**Search over biaxial strain in the (0001) plane for a target mean nearest-neighbour distance of Cd8Te3Se5 (P3m1)**

For Cd8Te3Se5 (P3m1), the biaxial strain in the (0001) plane is sought at which the mean nearest-neighbour distance equals 2.664 Å to within 0.001 Å. The runs were made in VASP with PBEsol. The choice of setting is confined to -3, -2, -1 and 0 %, as runs cannot be performed anywhere else.

A first run was made at 0 %, giving 2.677 Å. The value obtained so far is too high. Since stretching a crystal usually moves its atoms apart, the next run is made with -2 %, which gives 2.664 Å. As the target is reached within the tolerance, the search is stopped. Two runs were made in all.